## Search over strain along [1-100] under uniaxial stress for a set transverse strain of Zn4HgS5 (R3m)

The question is which strain along [1-100] under uniaxial stress brings the transverse strain of Zn4HgS5 (R3m) to 0.191 %, within 0.030 %. Calculations with Stillinger-Weber in LAMMPS answer it. The set of possible settings is limited to -1, -0.5, +0.5 and +1 %.

Run one is at +1 %. It gives -0.344 %.

So far the result is too low. Since a crystal that is stretched in one direction usually shrinks across it, the next setting is -0.5 %. It gave 0.180 %. The search is done. The setting -0.5 % gives 0.180 %, which meets the target.